The question is at which biaxial strain in the (0001) plane the minimum direct gap of GaInSeS (R3m) reaches 0.610 eV, to within 0.030 eV. We answer it by calculation with PBE+D3(BJ) in VASP. We should keep in mind that runs can only be made at the following settings: -1.6, -0.8, 0, +0.8 and +1.6 %.

A first run at 0 % yields 0.764 eV. That is too high, and from one run we cannot tell which way to go. So we try -0.8 % as well, which gives 0.930 eV. A straight line through the last two runs reaches the target at about +0.74 %. The nearest available setting is +0.8 %, and it gives 0.602 eV. That lies within the tolerance of the target, so the search ends here.